### Searching among crystals of three elements for a target volume per atom

The question is which of 9 crystals of three elements reaches a volume per atom of 11.234 Å³, to within 0.600 Å³. Each candidate is calculated in turn using revPBE+D3(BJ) in CP2K. The candidates and their known mean atomic masses are listed in the table.

| candidate | structure | mean atomic mass (u) |
|---|---|---|
| AlIn6P7 | R3m | 66.6 |
| Si2N2O | Cmc2_1 | 20.0 |
| Al2SeS | P-6m2 | 41.2 |
| Ga2SbAs | P-4m2 | 84.0 |
| AlB6P7 | R3m | 22.0 |
| GaInSe2 | P-6m2 | 85.6 |
| Mg5Cd2O7 | I4/mmm | 32.7 |
| SrAg2As2 | P4/nmm | 90.6 |
| ZnSnP2 | I-42d | 61.5 |

Among crystals of three elements, a higher mean atomic mass has mostly come with a larger volume per atom in earlier results. The search used this to decide which candidate to try.

The first candidate is AlIn6P7, and its volume per atom comes out as 24.482 Å³. Since the value is too high, the next candidate is Si2N2O, with a lower mean atomic mass of 20.0 u. Its result is 11.552 Å³. This is within the tolerance, and the search ended after two runs with this crystal.